The exercise asked at which thickness of a film with (11-20) faces the surface energy of AlP (wurtzite) reached 1.087 J/m², within 0.007 J/m². Calculations with PET-OMAD-S+D3(BJ) in UPET 0.3.1 were used to answer it. Calculations were limited to the settings 3.9, 7.8, 11.7 and 15.5 Å.

At 11.7 Å, the first calculation gave 1.216 J/m². The value was too high. Since one run could not tell us the direction, we tried 15.5 Å next and obtained 1.217 J/m². The direction had been wrong. A run at 7.8 Å, on the other side, gave 1.205 J/m². The direction was right, though the step was too small. A run at 3.9 Å, further along, gave 1.084 J/m². The result was close enough to 1.087 J/m², within the tolerance, and the search stopped here.